**Adjusting the in-plane stress of Hg4Se3S (P-43m) by varying the biaxial strain in the (001) plane**

The question here is which biaxial strain in the (001) plane gives Hg4Se3S (P-43m) an in-plane stress of 0.927 GPa, to within 0.090 GPa. Calculations with PBEsol, run in Quantum ESPRESSO 7.5, are used to answer it. We can perform runs at -2.4, -1.2, +1.2 and +2.4 %, but at no other settings.

We begin at −2.4 %, which yields −0.953 GPa. So far the result is too low. It is known that more stretching needs more tensile stress. The search therefore continues with −1.2 %, and the calculation returns −0.454 GPa. The last two runs, joined by a straight line, point to roughly +2.1 %. The closest setting that can be used is +2.4 %, and it yields 0.877 GPa. This value satisfies the tolerance, so the protocol stops at this point.